The task: find among 9 films with (110) faces that contain gold one whose surface energy is 1.309 J/m², within 0.010 J/m². I worked through the candidates one at a time with PBE in VASP 6.6.1. For each candidate, the mean nearest-neighbour distance is known from earlier calculations. Here are the values.

```json
[
  {"candidate": "ZnAu(110)", "crystal structure": "CsCl type", "film": "11.2 Å", "mean nearest-neighbour distance (Å)": 2.750},
  {"candidate": "Ni2AuSn(110)", "crystal structure": "Heusler", "film": "6.6 Å", "mean nearest-neighbour distance (Å)": 2.636},
  {"candidate": "LaAu2Sn(110)", "crystal structure": "Heusler", "film": "10.3 Å", "mean nearest-neighbour distance (Å)": 3.000},
  {"candidate": "VAu4(110)", "crystal structure": "I4/m", "film": "9.2 Å", "mean nearest-neighbour distance (Å)": 2.792},
  {"candidate": "LuInAu2(110)", "crystal structure": "Heusler", "film": "9.8 Å", "mean nearest-neighbour distance (Å)": 2.970},
  {"candidate": "InAuPdPt(110)", "crystal structure": "Pmm2", "film": "9.5 Å", "mean nearest-neighbour distance (Å)": 2.796},
  {"candidate": "AgAu(110)", "crystal structure": "P4/mmm", "film": "4.1 Å", "mean nearest-neighbour distance (Å)": 2.870},
  {"candidate": "InAuSn(110)", "crystal structure": "I4mm", "film": "7.0 Å", "mean nearest-neighbour distance (Å)": 2.902},
  {"candidate": "Mn2NiAu(110)", "crystal structure": "P4/mmm", "film": "6.3 Å", "mean nearest-neighbour distance (Å)": 2.562}
]
```

Earlier results offer a useful hint for films with (110) faces that contain gold. Those with a larger mean nearest-neighbour distance mostly have a lower surface energy, so I chose with that in mind. The search opens with ZnAu(110), whose surface energy turns out to be 0.711 J/m². That is too low, so next comes a crystal with a smaller mean nearest-neighbour distance: Mn2NiAu(110), with 2.562 Å. It gives 1.315 J/m². The search ends with Mn2NiAu(110), which gives 1.315 J/m², after two runs.